We look for the share of Er replaced by Y at which ErNiSb (half-Heusler) has a density of 6.97 g/cm³, within 0.10 g/cm³, and run PET-OMat-S calculations in UPET to find it. We can run the calculations only at 0, 50, 75 and 100 %.

Starting at 75 %, we obtain 7.52 g/cm³.
Since the value is too high and one point gives no direction, we add a run at 50 %, which yields 8.07 g/cm³.
The linear estimate from the last two runs points to about 100 %, so we run the nearest setting, 100 %, and get 6.97 g/cm³.
That is close enough to the target of 6.97 g/cm³, and the search ends.